The aim here is to find the pressure at which InNi2 (P6_3/mmc) has a mean nearest-neighbour distance of 2.514 Å, within 0.002 Å. The mean nearest-neighbour distance was calculated with PBE in VASP. Runs could be performed only at 0, 2, 4 and 6 GPa.

We started at 0 GPa, which gives 2.538 Å. At this point the value is too high. It is known that pressure usually brings the atoms closer together. Following this, we chose 2 GPa, which gives 2.526 Å. The linear estimate based on the last two runs is about 4.0 GPa. At 4 GPa, the nearest setting available, the result is 2.515 Å. The result falls within the tolerance, which completes the search after three runs.